Among 9 crystals that contain boron, we look for one whose density is 5.58 g/cm³, give or take 0.10 g/cm³, using PBE in the unnamed code to calculate one candidate after another.

The following table lists the known mean atomic mass of each candidate.

```
candidate         structure  mean atomic mass (u)
AlFeB3     cubic perovskite                 23.05
PdB6                   Pm-3                 24.47
BeB12                 Pm-3m                 10.67
Si2B3                P4/mmm                 17.72
NaB5                   Immm                 12.84
ZrB               CsCl type                 51.02
AlRu3B2              P4/mmm                 58.64
B2Br                 P6_222                 33.84
Al2BN3               I4/mmm                 17.80
```

A pattern from earlier results for crystals that contain boron helps here: those whose mean atomic mass is higher mostly have a density that is higher.

1. The search starts with Al2BN3, whose density turns out to be 3.88 g/cm³.
2. That is too low, so the next candidate should have a higher mean atomic mass: B2Br, at 33.84 u. It gives 3.41 g/cm³.
3. With B2Br, the result drifts away from the target instead of toward it, so factors besides mean atomic mass play a part. The search moves on. Since the result is too low, the search turns to AlRu3B2, whose mean atomic mass is higher at 58.64 u. Its result is 5.52 g/cm³.

The value lies within the tolerance, which makes this crystal the answer to the search.